For InGaZnO4 (R3m), we look for the pressure that brings the minimum direct gap to 1.34 eV, allowing a deviation of 0.01 eV, and we do so by running LDA calculations in VASP. Here the choice is limited: a run can be performed at 0, 2.5, 5 and 10 GPa, and at no other setting.

The search opens with a run at 0 GPa, which gives 1.30 eV. A value that is too low at an end of the range tells us which way to go, since settings exist on one side only. The next step is 5 GPa, and this run gives 1.40 eV.

Fitting a straight line to the last two points, we expect the target at about 2.0 GPa, so the next run is at 2.5 GPa, the nearest available setting. It yields 1.35 eV. The result therefore lies close enough to the target of 1.34 eV, and we stop after three runs.